Calculations with vdW-DF3-opt2, run in Quantum ESPRESSO, are used here to find which of 8 point defects in crystals that contain indium has a change in volume per atom of −1.613 %, within a tolerance of 0.200 %, testing one candidate at a time. For each of the candidates, the distance to the site's neighbours is known from previous calculations:

| candidate | crystal structure | defect | mean distance to neighbours (Å) |
|---|---|---|---|
| InSb | zinc blende | Na-doped, cell of 32 atoms | 2.908 |
| InSe | P-6m2 | Ir-doped, cell of 32 atoms | 2.442 |
| AlInP2 | I-42d | Zn-doped, cell of 32 atoms | 2.395 |
| InAs | zinc blende | Te-doped, cell of 32 atoms | 2.831 |
| In2Ge2O7 | C2/m | Si-doped, cell of 33 atoms | 1.648 |
| In2CdO4 | spinel | 12.5% Ga | 2.049 |
| CuInS2 | I-42d | As-doped, cell of 32 atoms | 2.473 |
| Sc3InN | Pm-3m | P-doped, cell of 40 atoms | 2.398 |

Previous results for point defects in crystals that contain indium point to a pattern. Those with a larger distance to the site's neighbours tend to have a larger change in volume per atom, and this pattern steers the search.

Starting with P-doped Sc3InN, we find a change in volume per atom of 3.708 %. Too high, so we move to a smaller distance to the site's neighbours. The choice is Si-doped In2Ge2O7, whose distance to the site's neighbours is 1.648 Å, and its result is −2.050 %. The result is below the target. Turning to a crystal with a larger distance to the site's neighbours, we pick In2CdO4 with 12.5% Ga (2.049 Å) and get −2.307 %. With In2CdO4 with 12.5% Ga, the value went the wrong way despite the rule of thumb. Clearly the distance to the site's neighbours is not the only factor, and the search continues. Since the value falls short, the search moves to Zn-doped AlInP2, whose distance to the site's neighbours of 2.395 Å is larger. It gives −1.548 %. This result is within the tolerance, and so this crystal is the answer to the search.